## Crystals that contain lithium screened by longitudinal speed of sound

Here we search 12 crystals that contain lithium for a longitudinal speed of sound of 4.636 km/s. The tolerance is 0.100 km/s. We calculate one candidate after the other with PET-OMAD-S in UPET.

The table below lists the mean nearest-neighbour distance for every candidate, taken from earlier calculations.

```
candidate              mean nearest-neighbour distance (Å)
NaLiN2O6 (R-3)                                        1.46
LiAu3 (Cu3Au type)                                    2.82
LiMgPtSn (F-43m)                                      2.78
LiNO3 (R-3c)                                          1.43
LiAg2 (CdI2 type)                                     2.76
LiGaGe (half-Heusler)                                 2.57
LiTlGe (half-Heusler)                                 2.78
LiInGe (half-Heusler)                                 2.72
LiAlGe (half-Heusler)                                 2.58
Li3In2CoO6 (C2/m)                                     2.01
LiW2O6 (Fm-3m)                                        2.00
BaLiBi (P6_3/mmc)                                     3.13
```

Earlier results for crystals that contain lithium link the two properties the opposite way: a larger mean nearest-neighbour distance mostly comes with a lower longitudinal speed of sound. This holds for crystals that contain lithium, and we use it to guide the choice.

We begin with LiMgPtSn and get 4.052 km/s.

We are below the target. So we look for a smaller mean nearest-neighbour distance. LiGaGe, at 2.57 Å, gives 4.637 km/s.

So the search ends here, after two runs. This is the crystal we wanted.